### A target mean nearest-neighbour distance for GaSb (zinc blende): search over the share of Ga replaced by Al

For GaSb (zinc blende), a mean nearest-neighbour distance of 2.6611 Å is wanted, within 0.0006 Å. The share of Ga replaced by Al that gives it is found from PBE+D3(BJ) calculations in VASP 6.6.1. Calculations can be carried out at 0, 25, 50, 75 and 100 %, and at no other settings.

The first run is made at 50 %. It gives 2.6597 Å.
This is too low. From one run, the direction is not known. So a second run is made at 100 %. It gives 2.6661 Å.
One result at 50 % and one at 100 % enclose the target. So the next run is made at 75 %, giving 2.6627 Å.
Between 50 % and 75 %, no further settings are available. The target of 2.6611 Å falls between their results, but neither is within the tolerance. The closer value, 2.6597 Å, is given by 50 %. By a straight line between the two results, the target would be reached at about 62 %.